Finding the biaxial strain in the (0001) plane for a set density in GaInSbAs (R3m)

Here, MACE-MPA-0 calculations in MACE locate the biaxial strain in the (0001) plane that gives GaInSbAs (R3m) a density of 5.249 g/cm³ to within 0.010 g/cm³. Only the settings 0, +1.2, +2.4 and +3.6 % are available for this search.

The search begins at +2.4 %, which yields 5.071 g/cm³. The value so far is too low. Since stretching a crystal usually lowers its density, the search moves to 0 %, which gives 5.244 g/cm³. With this result inside the tolerance, the search concludes after two runs.